Question: at which pressure does the lattice parameter c of InTlPN (R3m) reach 19.27 Å, within 0.02 Å? Calculations with PBEsol in VASP 6.6.1 answer it. Runs are possible only at 0, 1.5, 3 and 6 GPa.

A first run at 0 GPa yields 19.58 Å.

The current result is too high. This points to 3 GPa, because pressure usually shortens the lattice parameters, and the run at 3 GPa gives 19.41 Å.

From the last two runs, a straight line points to about 5.5 GPa. Running at the nearest setting, 6 GPa, gives 19.27 Å.

With this result inside the tolerance, the search is complete.